**Finding the pressure that gives Pd8SiPb3 (P-6m2) the wanted density**

The question is at which pressure the density of Pd8SiPb3 (P-6m2) reaches 13.285 g/cm³, within 0.050 g/cm³. We answer it with PBEsol calculations in VASP. Runs exist for 0, 4, 8 and 12 GPa. Those are the only settings we can pick from.

So first we try 0 GPa. That gives 12.364 g/cm³. The current value is too low. It is known that pressure raises the density. Following that, the next setting is 8 GPa, with a result of 13.008 g/cm³.

If we draw a straight line through the last two runs, it reaches the target at about 11.4 GPa. The nearest setting we can use is 12 GPa, and that gives 13.283 g/cm³. This is close enough to the target of 13.285 g/cm³, and we can stop.